### Determination of the biaxial strain in the plane normal to [001] at which SnO (P4/nmm) attains a specified volume per atom

For SnO (P4/nmm), the biaxial strain in the plane normal to [001] is to be found at which the volume per atom equals 16.71 Å³ within 0.05 Å³. Runs are made with PBEsol in the unnamed plane-wave code. The available settings are restricted to -1.52, -1.36, -1.13, 0, +0.28 and +2.7 %.

At 0 %, a value of 16.17 Å³ is obtained. Because stretching a crystal usually gives it more volume, a value that is too low indicates on which side the search should continue. Accordingly, +0.28 % is tried next, and 16.23 Å³ is obtained. The last two runs, joined by a straight line, put the target at roughly +2.52 %. The run is made at +2.7 %, the nearest available setting, and gives 16.73 Å³. The result agrees with the target, 16.71 Å³, to within the tolerance. The search is therefore stopped.